Searching crystals of space group Cm for a given band gap

Problem: which of the 13 crystals of space group Cm has a band gap of 4.7 eV, to within 0.2 eV? The band gap is calculated with HSE06@PBE in GPAW 26.7.0, one candidate at a time. Before these calculations, the structures were relaxed with PBE. For every candidate the mean atomic mass is known in advance:

| candidate | mean atomic mass (u) |
|---|---|
| SrCaSnPbO6 | 55.0 |
| Al3InB2As6 | 55.6 |
| ZnCdSn2PbSe5 | 101.7 |
| Zn2Cd4Te3Se3 | 100.0 |
| ZrHfPb2O6 | 78.0 |
| MgZn2CdTe4 | 97.2 |
| Sb4Te5Se | 120.4 |
| Pb6TeSe3S2 | 139.3 |
| Mg3Hg3SeS5 | 76.2 |
| Ge6SnTe6Se | 99.9 |
| MgZrTa2O8 | 50.5 |
| NaLi2C3N3O3 | 13.6 |
| Ga2InP3 | 57.9 |

Earlier results suggest that, for crystals of space group Cm, a higher mean atomic mass usually comes with a smaller band gap, so we choose accordingly.

Candidate 1 is Ge6SnTe6Se, with a band gap of 0.6 eV. Too low, so NaLi2C3N3O3 is tried next, with its lower mean atomic mass of 13.6 u. Result: 6.0 eV. The value is too high. Moving to a higher mean atomic mass, MgZrTa2O8 (50.5 u) gives 5.1 eV. The linear estimate for the mean atomic mass is about 66.9 u. The nearest candidate left is Ga2InP3 (57.9 u), giving 1.5 eV. Too low. We therefore take SrCaSnPbO6, whose mean atomic mass is lower (55.0 u), and obtain 2.0 eV. Hence the search for the target of 4.7 eV ends after five runs with no match. Both the guiding rule and the results obtained call for a mean atomic mass between 50.5 u and 55.0 u, and none of the candidates still untried meets this. The nearest was MgZrTa2O8's value of 5.1 eV.